The search seeks, among 9 crystals of space group C2/m that contain gold, one with a net spin moment per atom of 0.4 μB to within 0.1 μB, calculating each candidate in turn with PBE in VASP 6.6.1. Earlier calculations give the following densities of states near the Fermi level for the candidates.

| candidate | DOS within 0.2 eV of the Fermi level (states/eV per atom) |
|---|---|
| Ni5Au2 | 1.711 |
| FeAu3 | 0.730 |
| Ni2AgAu | 1.169 |
| Cr2GaAuO4 | 0.184 |
| Ni2Au | 1.504 |
| Cr2AuRuO4 | 0.507 |
| Cr2CoAuO4 | 0.303 |
| Cr2FeAuO4 | 0.343 |
| ScMnAu4 | 0.426 |

The choice is guided by earlier results for crystals of space group C2/m that contain gold, in which the net spin moment per atom is mostly smaller where the density of states near the Fermi level is higher.

For FeAu3, the first candidate, the net spin moment per atom comes out as 0.8 μB. The value is too high. Ni2Au is calculated next, because its density of states near the Fermi level of 1.504 states/eV per atom is higher. The result is 0.4 μB. This meets the target of 0.4 μB within the tolerance, so the crystal is the one looked for.